# Volume per atom of CuAg5Sn2 (Pm) as a function of strain along [001] under uniaxial stress

A target volume per atom of 18.057 Å³, with a tolerance of 0.010 Å³, is set for CuAg5Sn2 (Pm). The required strain along [001] under uniaxial stress is located by calculations with PBE+D3 in CP2K 2026.2. Runs are possible only at the following settings: -3.6, -2.4, -1.2 and 0 %.

The search is started at 0 %, where 18.122 Å³ is obtained. Because stretching a crystal usually gives it more volume, and the value so far is too high, the search was moved to -2.4 %. A value of 17.985 Å³ was found. The last two runs, joined by a straight line, point to about -1.1 %. The nearest setting that can be used is -1.2 %, where 18.054 Å³ is found. The result is close enough to 18.057 Å³, so the search is ended. In total, three runs were made.